We sought the pressure at which the lattice parameter a of AlMoB (Cmcm) reaches 3.197 Å, within 0.004 Å, using SevenNet-l3i5 calculations in SevenNet 0.13.0. Runs can be carried out only at 0, 5, 10 and 15 GPa, with no intermediate settings.

The first run, at 0 GPa, gives 3.227 Å.

With the current value too high, the choice of the next setting follows from the fact that pressure usually shortens the lattice parameters. Accordingly, 10 GPa is calculated next and yields 3.172 Å.

A straight line through the last two runs reaches the target at about 5.5 GPa. The nearest available setting is 5 GPa, which gives 3.198 Å.

The value is within the tolerance, which ends the search.